The question was which of 12 point defects in crystals that contain mercury has a change in volume per atom of 0.84 %, within 0.20 %. We calculated the change in volume per atom for one candidate at a time with SevenNet-l3i5 in SevenNet.

The table below lists the distance to the site's neighbours of each candidate, taken from earlier calculations.

| candidate | crystal structure | defect | mean distance to neighbours (Å) |
|---|---|---|---|
| Cu2HgSiTe4 | I-42m | Ge-doped, cell of 40 atoms | 2.6620 |
| HgSb2O6 | P-31m | P-doped, cell of 27 atoms | 1.7464 |
| Cu2HgSnSe4 | I-42m | Bi-doped, cell of 40 atoms | 2.7929 |
| MgHgTeSe | R3m | In-doped, cell of 28 atoms | 2.7174 |
| Cd5HgSe5S | R3 | Sb-doped, cell of 48 atoms | 2.8081 |
| CdHgTeSe | R3m | Bi-doped, cell of 28 atoms | 2.8920 |
| CdHgS2 | Pmm2 | 16.7% As | 2.6208 |
| ZnCdHgS3 | P3m1 | 16.7% Sb | 2.6841 |
| HgCdSe2 | P-4m2 | 12.5% Al, +0.5% biaxial strain in the (001) plane | 2.4586 |
| Cd3HgTe4 | R3m | P-doped, cell of 32 atoms | 2.5576 |
| Hg5Te3Se2 | R3m | Ga-doped, cell of 30 atoms | 2.7033 |
| ZnCd2HgTe4 | P3m1 | Sb-doped, cell of 32 atoms | 2.7412 |

Earlier results for point defects in crystals that contain mercury showed that those with a larger distance to the site's neighbours mostly have a larger change in volume per atom. This guided the choice of candidates.

The search began with In-doped MgHgTeSe. Its change in volume per atom was 0.48 %. The value was below the target. We moved to a larger distance to the site's neighbours and took Bi-doped Cu2HgSnSe4 (2.7929 Å), which gave 0.93 %. Bi-doped Cu2HgSnSe4 gave 0.93 %, which met the target. That was two runs in total.